### Crystals of space group R3m screened by band gap

The aim is to find, among 9 crystals of space group R3m, one with a band gap of 0.690 eV, within 0.060 eV. Candidates are calculated one after another with HSE06 in VASP 6.6.1. The structures come from an earlier relaxation with PBE+D3(BJ).

For each candidate, the mean atomic mass is already available:

```
candidate    mean atomic mass (u)
Ga3P3H2                     38.01
BiSb3S6                     76.66
BiSb3Te4Se2                124.26
ZnSiN2                      30.37
InSbTe2S                   104.77
Zn2PBr                      60.41
Ga2TeSe                     86.50
InSbTe2Se                  114.15
NiICl                       73.68
```

In crystals of space group R3m, as earlier results show, the band gap mostly falls as the mean atomic mass rises: a higher mean atomic mass goes with a smaller band gap. This guides the search.

1. The first candidate is ZnSiN2. Its band gap comes out as 1.969 eV.
2. That is too high, so the next candidate has a higher mean atomic mass: BiSb3S6, with 76.66 u. It gives 0.651 eV.

That matches the target of 0.690 eV, so this is the crystal sought. The search stops here.